This entry records a search among 14 crystals of two elements for one with a density of 4.347 g/cm³, within 0.200 g/cm³. Candidates are calculated one after another with SVWN5, using VASP.

For each candidate, the mean atomic mass is known in advance:

```
candidate           mean atomic mass (u)
TiO2 (I4_1/amd)                       27
GaN (zinc blende)                     42
ZnS (zinc blende)                     49
SnTe (rock salt)                     123
CdSe (zinc blende)                    96
NiO (rock salt)                       37
BP (zinc blende)                      21
GaSb (zinc blende)                    96
ZnS (P6_3mc)                          49
EuS (rock salt)                       92
GaN (wurtzite)                        42
PbTe (rock salt)                     167
PbO (P4/nmm)                         112
SnSe (Pnma)                           99
```

For crystals of two elements, previous results suggest that the density is mostly higher when the mean atomic mass is higher, and the candidates are chosen with this in mind.

PbTe is tried first and gives 8.566 g/cm³.

As the result is too high, the search moves to a lower mean atomic mass, choosing ZnS (zinc blende) (49 u). This gives 4.343 g/cm³.

This is the crystal that matches 4.347 g/cm³, so the search finishes here.